We want to find the biaxial strain in the (001) plane at which the in-plane stress of Al2GaInO6 (Cm) reaches 1.0 GPa, within 0.1 GPa. To answer this, we run PET-MAD-S 1.6 calculations in UPET. We are restricted here to a fixed set of settings, namely -1, -0.5, +0.5 and +1 %.

We start with -0.5 % and obtain -0.8 GPa. We know that more stretching needs more tensile stress. With the current value too low, this points to +1 % as the next setting, and the run there gives 1.2 GPa. Since the target falls between the values at -0.5 % and +1 %, the next run is at +0.5 %, between these two settings. We obtain 0.7 GPa. Between +0.5 % and +1 % there is no further setting to try, and the target of 1.0 GPa sits between their results without either one being close enough. We therefore report +1 %, whose result of 1.2 GPa is the closer one. If the value changed linearly between the two, the target would be reached at about +0.80 %.